Strain normal to the plane of CrN (I4/mmm) versus biaxial strain in the (100) plane: search for a target value

Runs with MACE-MPA-0 in MACE determine at which biaxial strain in the (100) plane the strain normal to the plane of CrN (I4/mmm) comes to -2.1 %, within 0.3 %. Results can be obtained for -2.4, -1.2, +1.2 and +2.4 %, but not for intermediate or other settings.

Starting at -1.2 %, the result is 1.5 %.

The current value is too high, and a crystal that is stretched in a plane usually gets thinner across it. The search therefore moves to +2.4 %, which yields -2.2 %.

This lies within the tolerance, and the search is complete.

An interpolation between runs gives about +2.30 % for exactly -2.1 %.